Tuning the lattice parameter a of AlInCu2O4 (P2/m) by pressure

The pressure is sought at which the lattice parameter a of AlInCu2O4 (P2/m) comes to 5.407 Å, to within 0.003 Å. Runs use PBEsol with ABINIT. Calculations are available only at 0, 1.5, 3 and 4.5 GPa.

Starting at 3 GPa, the run gives 5.367 Å.

The current result is too low, and pressure usually shortens the lattice parameters. The search therefore moves to 1.5 GPa. This gives 5.387 Å.

The last two results, joined by a straight line, point to about 0.0 GPa. At 0 GPa, the nearest setting, the result is 5.408 Å.

The result meets the target of 5.407 Å within the tolerance. The search is complete.